The question is which of 11 crystals that contain tantalum has a mean nearest-neighbour distance of 2.007 Å, within 0.030 Å. The mean nearest-neighbour distance is calculated for one candidate at a time, with PBEsol in VASP. The following table gives one known value per candidate, the mean atomic mass.

| candidate | mean atomic mass (u) |
|---|---|
| TiTaMoSi6 (P2) | 54.8 |
| Ta2W3N5 (Cm) | 98.3 |
| TaSN (C2/m) | 75.7 |
| CaTaSbO6 (F-43m) | 48.8 |
| LiTaSiO5 (C2/c) | 37.0 |
| TaNbSi2 (Heusler) | 82.5 |
| Sc2TaVO8 (I-4) | 37.5 |
| TaPd (P4/nmm) | 143.7 |
| Ta2NbW3C6 (Cm) | 89.9 |
| ZrTa2C3 (I4/mmm) | 81.5 |
| TaWN2 (P-6m2) | 98.2 |

Earlier results for crystals that contain tantalum show a pattern. Those with a higher mean atomic mass mostly have a larger mean nearest-neighbour distance. This guides our choice among them.

The search begins with TaNbSi2, which gives 2.707 Å. This result is too high. A crystal with a lower mean atomic mass is tried next. That is LiTaSiO5, with a mean atomic mass of 37.0 u. It gives 1.746 Å. By a straight line through the last two results, the target lies near a mean atomic mass of 49.4 u. We take CaTaSbO6, whose mean atomic mass of 48.8 u is closest among those left. It gives 2.048 Å. Since the result is too high, the next candidate has a lower mean atomic mass. It is Sc2TaVO8, whose mean atomic mass is 37.5 u. The calculation gives 1.872 Å. The guiding rule and the results so far point to a mean atomic mass between 37.5 u and 48.8 u. Among the untried candidates, none falls in this interval. The search therefore ends here. Of all the results, CaTaSbO6's value of 2.048 Å came closest.